# Searching crystals that contain magnesium for a chosen band gap

The question is which of 11 crystals that contain magnesium has a band gap of 4.089 eV, within 0.200 eV. We calculate the band gap one candidate at a time, with HSE06 in the unnamed plane-wave code. For the structures themselves we relied on a previous relaxation with PBE.

For every candidate we already have the mean atomic mass, and the table gives it.

| candidate | mean atomic mass (u) |
|---|---|
| MgAlInO4 (R3m) | 33 |
| MgCoO2 (Pmn2_1) | 29 |
| Mg3Zn3N4 (P2/m) | 33 |
| ScAlMgO4 (R3m) | 23 |
| Mg2Zn2Cd2Se5S (P3m1) | 69 |
| Mg6ZnS7 (R-3m) | 31 |
| Mg3As2 (Pn-3m) | 45 |
| MgIn2S4 (spinel) | 55 |
| MgGeO3 (R-3) | 29 |
| MgO (rock salt) | 20 |
| MgZnO2 (P-6m2) | 30 |

In earlier results for crystals that contain magnesium, the mean atomic mass and the band gap mostly move in opposite directions: a higher mean atomic mass tends to come with a smaller band gap. This informs which candidate we take.

For MgIn2S4, the first candidate, the band gap is 2.719 eV.

We are below the target, so we move to a lower mean atomic mass and take MgAlInO4 (33 u). The result is 4.058 eV.

That matches the target of 4.089 eV, so this crystal is the one sought.